At what shear strain between [001] and [110] does ScInN2 (P4/mmm) reach a minimum direct gap of 0.79 eV, to within 0.01 eV? Calculations with PBEsol in VASP can settle this. The settings available are 0, +1.2, +2.4 and +3.6 %. No other values can be run.

Starting at 0 %, the run gives 0.88 eV. Too high on the first try, and that try was already at one end of the range. So the remaining candidates all lie on one side, and the next run uses +2.4 %, giving 0.81 eV. The linear estimate through the last two runs is about +3.1 %. Running the nearest setting, +3.6 %, gives 0.75 eV. No setting hits the target. The neighbouring settings +2.4 % and +3.6 % give results on either side of 0.79 eV, but neither is within the tolerance. The closer one is +2.4 %, with 0.81 eV. A straight line between the two results reaches 0.79 eV at about +2.8 %.